### The pressure at which InF3 (R-3c) has the wanted density

Goal: find the pressure at which InF3 (R-3c) has a density of 5.923 g/cm³ (±0.060 g/cm³). All runs used PET-OMAD-S in UPET. Runs are only available at 0, 4, 8 and 12 GPa.

At 0 GPa the result is 4.659 g/cm³. Since pressure raises the density and the value so far is too low, 8 GPa is the next setting to try. It gives 5.715 g/cm³.

That moved the right way but too little. At 12 GPa I get 5.957 g/cm³. That is close enough, so the search stops after three runs. For exactly 5.923 g/cm³, interpolation gives about 11.44 GPa.